Goal: find, among 12 crystals that contain aluminium, a crystal with a density of 7.85 g/cm³, within 0.20 g/cm³. We run PET-OMat-S in UPET on one candidate at a time.

What we do know up front is the mean atomic mass of every candidate:

```
candidate,structure,mean atomic mass (u)
AlAgSeS,Cc,61.5
AlAs,P4_2/mnm,51.0
AlNi4Ge3,Im-3m,60.0
Sc2Al6Ga3InP12,P1,39.5
AlAg,NiAs type,67.4
AlAs,wurtzite,51.0
AlGa2P3,P3m1,43.2
MnAlRu2,Heusler,71.0
Al2B3N5,R3m,15.6
AlIn3P4,P-4m2,61.9
AlGaIn2As4,P-42m,78.3
ZrHfAl2Ni2,P-62m,73.5
```

Here's a helpful pattern: among crystals that contain aluminium, the mean atomic mass and the density tend to rise together. A higher mean atomic mass mostly means a higher density.

We begin with Al2B3N5 and get a density of 3.34 g/cm³. Too low. Next is AlAs (P4_2/mnm), whose mean atomic mass is higher at 51.0 u, and it gives 3.42 g/cm³. This is too low. A crystal with a higher mean atomic mass is next. This is ZrHfAl2Ni2, with a mean atomic mass of 73.5 u. It gives 7.71 g/cm³. That's within the tolerance of the target, so we have found our crystal.